### Search over biaxial strain in the (001) plane for a wanted minimum direct gap in K2NaCl3 (I4/mmm)

Which biaxial strain in the (001) plane brings the minimum direct gap of K2NaCl3 (I4/mmm) to 6.306 eV within 0.008 eV? HSE06@PBE runs in GPAW decide it. Before these runs, each structure was relaxed with PBE. Only -3, -2, -1 and 0 % are available as settings.

The first setting, 0 %, gives 6.147 eV. With the first run at an end of the range and its value too low, only one direction is left. Running -1 % gives 6.198 eV.

By a linear estimate the target lies at about -3.1 %. Next run at -3 %, the nearest setting: 6.300 eV. This lies within tolerance. No further runs are needed.